Which of these 8 sheets that contain gallium comes to a minimum direct gap of 1.03 eV within 0.03 eV? Candidates are taken one at a time, with rev-vdW-DF2 calculations in Quantum ESPRESSO 7.5.

Values of mean nearest-neighbour distance already calculated for the candidates:

```
candidate,form,mean nearest-neighbour distance (Å)
GaIn3Se2S2,single layer,2.51
GaS,2 layers,2.35
Ga2In2SeS3,single layer,2.41
GaTe,2 layers,2.57
GaSe,"parallel, Se over Se",2.46
Ga5InTe6,2 layers,2.60
GaInSeS,single layer,2.51
GaBi2SbTe6,single layer,2.93
```

Among sheets that contain gallium, a larger mean nearest-neighbour distance has mostly gone with a smaller minimum direct gap in earlier results. The search uses this as a guide. First up is GaSe, which gives 1.60 eV. Since that is too high, Ga5InTe6 is run next for its larger mean nearest-neighbour distance (2.60 Å). It gives 1.16 eV. Too high. Moving to a larger mean nearest-neighbour distance, we try GaBi2SbTe6 (2.93 Å), which gives 0.67 eV. Search closed without a match. On the results so far and the rule guiding the search, the crystal sought should have a mean nearest-neighbour distance between 2.60 Å and 2.93 Å, but none of the untried candidates falls in that range. The nearest result was that of Ga5InTe6, at 1.16 eV.